# Finding the strain along [110] under uniaxial stress that gives MgO (rock salt) a chosen band gap

Target: a band gap of 4.087 eV for MgO (rock salt), within 0.020 eV. The setting to vary is the strain along [110] under uniaxial stress. All runs use vdW-DF-C09 in SIESTA. Only 0, +1.2, +2.4 and +3.6 % can be used. Other settings are not available for runs.

A first calculation at 0 % gives 4.500 eV. No setting lies past the one used first. That first value was too high. The search can therefore move in one direction only. It moves to +1.2 %, which gives 4.365 eV. A linear estimate from the last two runs points to about +3.7 %. The closest setting that can be used is +3.6 %. The result there is 4.091 eV. This lies within the tolerance. The search took three runs.